Which of 12 crystals that contain platinum reaches a longitudinal speed of sound of 3.141 km/s within 0.100 km/s? I address this with PBEsol calculations in the unnamed code, one candidate after another. The table gives the mean nearest-neighbour distance of every candidate, as obtained in earlier calculations.

| candidate | structure | mean nearest-neighbour distance (Å) |
|---|---|---|
| Ni3PtSi4Ge4 | I4/mmm | 2.385 |
| HfAu7Pt | Imm2 | 2.795 |
| CoPt3 | Cu3Au type | 2.708 |
| Ti2PtSi2 | P4/mbm | 2.441 |
| Ag5Pt3 | R-3m | 2.798 |
| Ta2Al5Pt | P4/mmm | 2.728 |
| Cu2PtRh | P4mm | 2.547 |
| AgPtBi2 | P-3m1 | 2.823 |
| Pt4W | I4/m | 2.729 |
| Al3PtRu2 | Cmmm | 2.564 |
| NbPtRu2 | P4/mmm | 2.731 |
| Al3Pt5 | Cmmm | 2.599 |

I guide the selection by a trend seen in earlier results for crystals that contain platinum: a larger mean nearest-neighbour distance mostly comes with a lower longitudinal speed of sound.

Al3PtRu2 is calculated first and gives 6.212 km/s.

The value lies above the target, so I select AgPtBi2, with a larger mean nearest-neighbour distance of 2.823 Å. I find 3.088 km/s.

This crystal is the one sought, as its value is close enough to 3.141 km/s to meet the tolerance.